From 13 crystals that contain lutetium, find one with a band gap of 2.914 eV, to within 0.200 eV. Candidates are calculated singly with PBEsol in SIESTA. The crystal structures were relaxed beforehand with another method, PBE.

For all candidates, the mean atomic mass is given below:

| candidate | mean atomic mass (u) |
|---|---|
| LuNbO4 (P2_1) | 55.31 |
| LuGaO3 (I4/mcm) | 58.54 |
| LuInAu2 (Heusler) | 170.93 |
| LuYAl2O6 (P4/mmm) | 41.38 |
| Lu2O3 (P-3m1) | 79.59 |
| LuSbN2F2 (P-4m2) | 60.46 |
| LuScSi2O7 (C2) | 35.28 |
| La2LuAlO6 (R-3) | 57.58 |
| LuNi5 (P6/mmm) | 78.07 |
| LuY2ClO4 (P4/mmm) | 56.53 |
| LuZrAu2Pt2 (Cm) | 175.05 |
| LuYGa2O6 (P4/mmm) | 49.93 |
| LuAl2GaO6 (R3) | 39.47 |

To choose the next candidate, use the trend seen earlier for crystals that contain lutetium: those with a higher mean atomic mass mostly have a smaller band gap.

Starting with LuNbO4, the result is 2.684 eV. To bring the value up, LuYGa2O6 is taken next, since its mean atomic mass is lower (49.93 u). The result is 2.796 eV. Here the crystal meets the target of 2.914 eV, and no further candidates need checking.